For WSi2 (I4/mmm), the question is which pressure gives a lattice parameter a of 3.2278 Å, within 0.0020 Å. Calculations with PBE, run in VASP, are used to answer it. Calculations are available only at the following settings: 0, 2, 4, 6 and 8 GPa.

The search starts at 4 GPa, and the value there is 3.2089 Å. The value so far is too low. Since pressure usually shortens the lattice parameters, the next setting to try is 2 GPa, which gives 3.2188 Å. From the last two runs, a linear estimate places the target at roughly 0.2 GPa. The next run is at 0 GPa, the closest available setting, and yields 3.2292 Å. This is close enough to 3.2278 Å to stop, after three runs in total.

All runs discussed so far are collected in the following table, in the order they were made.

```
pressure (GPa)   a (Å)
4               3.2089
2               3.2188
0               3.2292
```